### Setting the share of Ga replaced by Al to reach a wanted formation energy for GaInN2 (Cm)

In this exercise we ask at which share of Ga replaced by Al the formation energy of GaInN2 (Cm) reaches -0.428 eV/atom, within 0.020 eV/atom. We answer it with PBEsol calculations in VASP. The available settings are limited to 0, 33.3, 66.7 and 100 %.

The first run, at 66.7 %, gives -0.565 eV/atom. Since the result is too low and one point says nothing about the trend, we also try 33.3 %. This gives -0.414 eV/atom. This is within the tolerance, so the search ends here.